We now use CP2K and LDA to find out at what share of Te replaced by S the maximum zone-centre vibration frequency of Sb4Te3Se3 (P2/m) comes to 189.47 cm⁻¹, allowing a tolerance of 4.00 cm⁻¹. Only the following settings are available for the runs: 0, 33.3, 66.7 and 100 %.

The first run, at 100 %, gives 260.96 cm⁻¹. Our first run sat at one end of the range of settings, and the value it gave was too high. The only way forward is towards the other end, so we try 66.7 % next and obtain 238.55 cm⁻¹. That step was in the right direction but fell short, so we continue to 33.3 %, which gives 220.99 cm⁻¹.

We are getting closer, but not yet there. Going further, to 0 %, gives 187.00 cm⁻¹. That is close enough to the target of 189.47 cm⁻¹, and we can stop. An interpolation between the runs suggests that exactly 189.47 cm⁻¹ lies at about 2.4 %.